Which of 13 crystals of space group Pnma has a band gap of 1.007 eV, within 0.200 eV? The band gap is calculated for one candidate at a time with revTPSS in VASP 6.6.1. The crystal structures were relaxed beforehand with PBE. The mean atomic mass of each candidate is already known:

```
candidate  mean atomic mass (u)
SrNbO3                     45.7
ZrO2                       41.1
FeB                        33.3
MgCO3                      16.9
Sr2WO5                     54.9
NiSi                       43.4
CaH2                       14.0
SnS                        75.4
MnO2                       29.0
IrSi                      110.2
PtSi                      111.6
LaScO3                     46.4
PdSi                       67.3
```

The choice is guided by earlier results for crystals of space group Pnma, in which the band gap is mostly smaller where the mean atomic mass is higher.

The first candidate, LaScO3, gives a band gap of 4.100 eV.

To lower the result, IrSi, with a higher mean atomic mass of 110.2 u, is calculated next: 0.000 eV.

Since the value is too low, SnS follows, with its lower mean atomic mass of 75.4 u. The result is 0.914 eV.

This crystal meets the criterion, and the search concludes after three runs.